A mean nearest-neighbour distance of 1.9139 Å, within 0.0200 Å, is to be found among 10 crystals of space group P2_1/c. Calculations with PBEsol in Quantum ESPRESSO are carried out for one candidate at a time. The table below lists the known mean atomic mass of each candidate.

| candidate | mean atomic mass (u) |
|---|---|
| Sr2TaBiO6 | 66.12 |
| WMoO6 | 46.97 |
| NaBO2 | 16.45 |
| ZnCdSe2O6 | 43.17 |
| LiScI2N2 | 55.62 |
| ZnGeN2 | 41.51 |
| ZrO2 | 41.07 |
| NaAuCl4 | 60.29 |
| OsP4 | 62.83 |
| YScGa2O6 | 36.93 |

For crystals of space group P2_1/c, a higher mean atomic mass has mostly been found to go with a larger mean nearest-neighbour distance in earlier results, and the choice of the next candidate is guided accordingly.

1. The first candidate is OsP4, for which a mean nearest-neighbour distance of 2.2134 Å is obtained.
2. Since the value exceeds the target, a candidate with a lower mean atomic mass is chosen, namely ZnCdSe2O6 (43.17 u). The calculation yields 1.8239 Å.
3. A straight line through the last two points meets the target at a mean atomic mass of about 47.71 u. The candidate nearest to this among those left is WMoO6 (46.97 u), which gives 1.8957 Å.

With this, the crystal that was sought has been found.